Among 11 crystals of space group Pm-3m, one with an elastic constant C44 of 75.1 GPa, within 3.0 GPa, is wanted. The calculations are done with PBEsol in GPAW, candidate by candidate. The mean nearest-neighbour distance of each candidate is known from earlier calculations and is listed below.

| candidate | mean nearest-neighbour distance (Å) |
|---|---|
| Ba3PbS4 | 3.125 |
| Ca3SbCl3 | 2.943 |
| Sc3PbC | 2.439 |
| Y3PbC | 2.628 |
| Ba4TeSe3 | 3.340 |
| Sr3BiAs | 3.140 |
| Ti3TaC4 | 2.170 |
| Sr3BiP | 3.087 |
| Sr3BiN | 2.805 |
| Sr3SnO | 2.762 |
| MgZn3Se4 | 2.659 |

Among crystals of space group Pm-3m, earlier results suggest that the elastic constant C44 is mostly lower when the mean nearest-neighbour distance is larger. The search makes use of this trend.

For Sr3SnO, the first candidate, the calculated elastic constant C44 is 41.1 GPa. The value falls short of the target, so we go to a smaller mean nearest-neighbour distance. For Y3PbC (mean nearest-neighbour distance 2.628 Å), the result is 57.9 GPa. From a linear estimate, a mean nearest-neighbour distance of about 2.491 Å should hit the target. Of the remaining crystals, Sc3PbC is closest at 2.439 Å, and its result is 77.2 GPa. The search ends here, as this crystal matches what we were looking for.